Here the question is which of 10 crystals of space group Pm reaches a volume per atom of 26.91 Å³, within 0.40 Å³. We answer it by calculating one candidate after another with LDA in CP2K. The following table gives the known mean atomic mass of all candidates.

| candidate | mean atomic mass (u) |
|---|---|
| Ge2Sb4Te5S3 | 98 |
| ScAlGaInAs4 | 70 |
| MoSeS | 69 |
| Ti5NiSiPbB | 60 |
| Al2In2SbAsP2 | 68 |
| CdGeH2O4 | 31 |
| Al4TeSeS2 | 47 |
| Mo4Se3S5 | 65 |
| AlIn3N4 | 53 |
| ScAlGa4In2As8 | 74 |

The choice follows a trend from earlier results for crystals of space group Pm: those with a higher mean atomic mass mostly have a larger volume per atom. A calculation for ScAlGa4In2As8, the first candidate, yields 24.18 Å³. Since the value is too low, the search moves to Ge2Sb4Te5S3, whose mean atomic mass is higher at 98 u. Its result is 26.80 Å³. This crystal fits the target of 26.91 Å³, and the search concludes after two runs in total.